I am looking for a crystal among 10 crystals of four elements whose band gap is 2.285 eV, within 0.100 eV. Each candidate is calculated in turn with PBEsol in GPAW 26.7.0.

Below, the candidates are listed with their formation energy, taken from earlier calculations.

| candidate | structure | formation energy (eV/atom) |
|---|---|---|
| CdCu2SiTe4 | Ama2 | −0.12 |
| ZnSi2GeP4 | I-4 | −0.08 |
| Cu2Au2SnSb | I4mm | −0.09 |
| Si2GeSnO8 | Cmm2 | −2.17 |
| Mo2Sn2N5F5 | Pm | −0.92 |
| ZrAl2PbO6 | Imm2 | −2.66 |
| LaMnRuSi2 | I-4m2 | −0.71 |
| TiAlCoNi | Pmmm | −0.54 |
| In2Ag7Au2Sn | Amm2 | 0.01 |
| SrZrAl2O6 | Imm2 | −3.12 |

For crystals of four elements, those whose formation energy is higher have mostly had a band gap that is smaller, according to earlier results. That guides which candidate comes next.

1. Starting with SrZrAl2O6, the band gap is 3.451 eV.
2. The result is above the target. I turn to a crystal with a higher formation energy, Si2GeSnO8 (−2.17 eV/atom), which gives 2.376 eV.

The search is complete after two runs, since this crystal is the one that was looked for.